# Adjusting biaxial strain in the (0001) plane to reach a target phonon-limited resistivity at 300 K in Ru (hcp)

A series of PBEsol calculations in the unnamed plane-wave code was undertaken to establish the biaxial strain in the (0001) plane at which the phonon-limited resistivity at 300 K of Ru (hcp) lies within 0.1 μΩ cm of 7.8 μΩ cm. Only the settings 0, +1, +2 and +3 % are open to calculation in the present work.

The initial run was made at 0 % and produced 6.1 μΩ cm. The starting setting was the most extreme one available. Its value fell short of the target. Settings on the far side do not exist, so the search moved the other way. With +1 %, the value is 6.5 μΩ cm. The direction of the last step was correct, but its size was not sufficient. Proceeding further to +2 % gave 7.1 μΩ cm. A linear estimate from the last two results places the target at about +3.2 %. The run was made at +3 %, the closest setting available, and yielded 7.8 μΩ cm. The result is within the tolerance, so no further runs are required.

The runs described above are listed below in the order in which they were carried out.

```
strain (%),resistivity from phonons at 300 K (μΩ cm)
0,6.1
1,6.5
2,7.1
3,7.8
```